Using PBEsol in the unnamed plane-wave code, we went through 16 crystals that contain phosphorus one candidate at a time, looking for one with an elastic constant C11 of 450.60 GPa, within 10.00 GPa. The following table collects the mean nearest-neighbour distance for each candidate, as obtained in earlier calculations.

| candidate | mean nearest-neighbour distance (Å) |
|---|---|
| LaScP (I4/mmm) | 2.88 |
| SiBPN4 (R3) | 1.50 |
| InB2SbP2 (P3m1) | 2.15 |
| GaIn3As2P2 (P-4m2) | 2.52 |
| CdPbP2 (I-42d) | 2.57 |
| Al3CuP2S2 (P-4m2) | 2.31 |
| NbVPC (R3m) | 2.20 |
| LaNiBP (P4/nmm) | 2.22 |
| Al2GaAs2P (P3m1) | 2.41 |
| Ca3Ag3AsP2 (P-62m) | 2.74 |
| Ga5SbAsP3 (R3m) | 2.40 |
| NaSnP (P4/nmm) | 2.77 |
| AlGa2In3P6 (P3m1) | 2.43 |
| MgSn2P2 (R-3m) | 2.68 |
| In2AsP (R-3m) | 2.76 |
| Al2InSbP2 (P3m1) | 2.43 |

In earlier results for crystals that contain phosphorus, candidates with a larger mean nearest-neighbour distance mostly had a lower elastic constant C11, so we let the mean nearest-neighbour distance steer the search.

The first candidate is NaSnP, with an elastic constant C11 of 29.87 GPa.

Being below the target, this calls for a candidate with a smaller mean nearest-neighbour distance. SiBPN4, at 1.50 Å, gives 444.37 GPa.

This is within the tolerance of the target value, so this crystal is the one we were looking for, found after two runs.